Finding a target density among crystals that contain niobium

Out of 13 crystals that contain niobium, we look for a crystal whose density comes to 11.86 g/cm³, allowing 0.40 g/cm³. Its density is computed candidate by candidate with r2SCAN in the unnamed code. The following table gives the known mean atomic mass of each candidate.

| candidate | structure | mean atomic mass (u) |
|---|---|---|
| Nb2VSn | Ama2 | 88.87 |
| NbAuN2 | R-3m | 79.47 |
| NbWSiC | P3m1 | 79.21 |
| Ta6Nb | R-3 | 168.37 |
| TaNbCoRu5 | Immm | 104.77 |
| NbW3 | P4/mmm | 161.11 |
| TaNbBi2O8 | P2 | 68.32 |
| NbWMo2 | Heusler | 117.16 |
| NbIrRu2O8 | Imm2 | 51.27 |
| TaNb5N6 | P-62m | 60.79 |
| NbVN2 | P-6m2 | 42.97 |
| NbInO4 | Cmmm | 45.29 |
| TaNbO5 | C2/m | 50.55 |

Earlier results for crystals that contain niobium show that those with a higher mean atomic mass mostly have a higher density as well. This trend guides the choice of which candidate to try next. For the first candidate, NbInO4, the density is found to be 6.09 g/cm³. That result is too low, so a crystal with a higher mean atomic mass comes next: NbWMo2, whose mean atomic mass is 117.16 u. It gives 12.03 g/cm³. This is within the tolerance around the target of 11.86 g/cm³, so the crystal sought has been found.